We look among 10 point defects in crystals that contain yttrium for a gap between filled and empty levels of 1.8 eV, within 0.1 eV. The gap between filled and empty levels is computed for a single candidate at a time, using HSE06 in the unnamed plane-wave code. Earlier calculations give the distance to the site's neighbours of each candidate. The table lists them.

\begin{tabular}{lrrr}
\hline
candidate & crystal structure & defect & mean distance to neighbours (Å) \\
\hline
BaY2O4 & spinel & Ca-doped, cell of 56 atoms & 2.3202 \\
SrYCuSe3 & Cmcm & 25\% Pd & 2.5756 \\
Y2C3N6 & C2/m & Se-doped, cell of 33 atoms & 1.8010 \\
Y2CN2O2 & P6\_3/mmc & Si-doped, cell of 42 atoms & 1.5661 \\
BaYAgTe3 & Cmcm & Sb-doped, cell of 36 atoms & 2.9849 \\
Y2Si2O7 & P2\_1/m & H-doped, cell of 44 atoms & 1.7457 \\
Y2O3 & C2/m & Sn-doped, cell of 30 atoms & 2.4566 \\
YGaO3 & Pnma & P-doped, cell of 40 atoms & 2.4398 \\
BaYCuS3 & Cmcm & Ag-doped, cell of 36 atoms & 2.5222 \\
YP5 & P2\_1/m & Hf-doped, cell of 36 atoms & 2.8256 \\
\hline
\end{tabular}

The choice follows a trend seen in earlier results for point defects in crystals that contain yttrium. In these crystals, the gap between filled and empty levels mostly falls as the distance to the site's neighbours rises. A larger distance to the site's neighbours usually means a smaller gap between filled and empty levels. H-doped Y2Si2O7 comes first. It gives 2.1 eV. Too high. Se-doped Y2C3N6 has a larger distance to the site's neighbours, namely 1.8010 Å, so it comes next. It gives 1.8 eV. This is the crystal the search was looking for.